Target mean nearest-neighbour distance for NiSi (Pnma): search over biaxial strain in the (001) plane

We search for the biaxial strain in the (001) plane that brings the mean nearest-neighbour distance of NiSi (Pnma) to 2.2904 Å, allowing 0.0010 Å, using PBE in VASP 6.6.1. The available runs cover 0, +0.8, +1.6 and +2.4 % and no other settings.

We start at +1.6 % and obtain 2.2996 Å. The current result is too high, and stretching a crystal usually moves its atoms apart. The search accordingly continues with +0.8 % and obtains 2.2937 Å. A straight line through the last two runs reaches the target at about +0.35 %. The nearest available setting is 0 %, which gives 2.2879 Å. Neither 0 % nor +0.8 % meets the tolerance, although the target of 2.2904 Å lies between their results and the two settings are neighbours. The closest result is 2.2879 Å, from 0 %. Drawing a straight line between both results gives about +0.34 % for the target.